We search 13 crystals that contain platinum for a mean nearest-neighbour distance of 2.60 Å, within 0.01 Å, using SevenNet-0 calculations in SevenNet 0.13.0, one candidate after another.

The mean atomic mass of each candidate is already known and is listed below:

```
candidate            mean atomic mass (u)
Ni3Pd2Pt3 (P4mm)                    121.8
Fe3Co4Ni4Pt (Pmm2)                   69.4
Al3NiPtRh (P4mm)                     72.9
PtSb2 (Pa-3)                        146.2
HfPtS4 (P-4m2)                       83.6
Co2NiPtSi4 (Pm)                      60.5
CoPtAsI (P3m1)                      114.0
PtRuRe2Si2 (Pmn2_1)                 120.8
Fe5CoNiPt (P4/mmm)                   74.0
FeNi2Pt (P2/m)                       92.1
Ni2PdPt (Pmm2)                      104.7
Ni3PtSiGe3 (Pm)                      77.1
PdPt3Si4 (P2_1/m)                   100.5
```

Among crystals that contain platinum, earlier results show that a higher mean atomic mass mostly goes with a larger mean nearest-neighbour distance. We use this to choose the next candidate.

Starting with PdPt3Si4, the result is 2.45 Å.

Since the result is too low, we pick a crystal with a higher mean atomic mass, namely PtSb2 (146.2 u), and get 2.72 Å.

Drawing a straight line through the last two results gives a mean atomic mass of about 125.9 u. The closest remaining candidate is Ni3Pd2Pt3, at 121.8 u, which gives 2.60 Å.

This crystal matches the target of 2.60 Å within the tolerance, so it is the one we were looking for.